Biaxial strain in the (110) plane as a control on the mean nearest-neighbour distance of InAgSe2 (P-4m2)

This section traces a search for the biaxial strain in the (110) plane at which the mean nearest-neighbour distance of InAgSe2 (P-4m2) equals 2.6278 Å, within 0.0006 Å, based on MACE-MPA-0+D3(BJ) calculations performed in MACE 0.3.16. No settings other than -1.5, 0, +1.5 and +3 % were considered in the runs.

The search opens with a run at 0 %, which gives 2.6255 Å. The current value is too low, and the physics offers a clear guide here: stretching a crystal usually moves its atoms apart. Following this, the search turns to +1.5 %, where the value is 2.6278 Å. The value falls within the tolerance, and the search stops here, having used two runs.